Finding the biaxial strain in the (0001) plane at which Ti2TaAlC2 (P6_3/mmc) reaches a wanted volume per atom

Problem: at which biaxial strain in the (0001) plane does the volume per atom of Ti2TaAlC2 (P6_3/mmc) reach 12.65 Å³, within 0.03 Å³? I answer this with PET-OMat-S calculations in UPET. The settings available to me are -3.6, -2.4, -1.2 and 0 %, and nothing in between.

I start at 0 %, which gives 13.11 Å³.

The result is too high. I know that stretching a crystal usually gives it more volume, so the next setting is -2.4 %. It gives 12.65 Å³. That is close enough to the target of 12.65 Å³, and I stop.